Finding the pressure that gives AlIn2Sb2As (Imm2) a set volume per atom

Question: at which pressure does the volume per atom of AlIn2Sb2As (Imm2) reach 29.859 Å³, within 0.100 Å³? Answered with PBE calculations in VASP 6.6.1. Runs are limited to 0, 1.5, 3 and 4.5 GPa.

At 1.5 GPa the calculation gives 30.742 Å³. The value so far is too high. Since pressure lowers the volume per atom, the next setting is 3 GPa, which gives 29.885 Å³. That lies close enough to the target of 29.859 Å³, and the search stops here after two runs.